For Fe (bcc), the aim is a density of 8.600 g/cm³, within 0.006 g/cm³, and the quantity to be varied is the strain along [001] under uniaxial stress. The calculations were carried out at the PBEsol level in Quantum ESPRESSO. Calculations are, however, available only at -2.4, -1.2, 0, +1.2 and +2.4 %, so the answer must be drawn from these settings alone.

We begin at +2.4 %, which gives 8.477 g/cm³.

It is known that stretching a crystal usually lowers its density. As the result obtained so far is too low, the search moves accordingly to +1.2 %, where the value is 8.513 g/cm³.

A linear estimate from the last two points places the target near −1.7 %, so the next run is at −1.2 %, the closest setting available. It gives 8.579 g/cm³.

Drawing a straight line through the two most recent results, one expects the target at roughly −2.0 %. At −2.4 %, the nearest available setting, the value is 8.599 g/cm³.

This falls within the tolerance, and the search concludes after four runs.

The table that follows sets out all of these runs in the sequence in which they were performed.

```
strain (%)  density (g/cm³)
2.4                   8.477
1.2                   8.513
−1.2                  8.579
−2.4                  8.599
```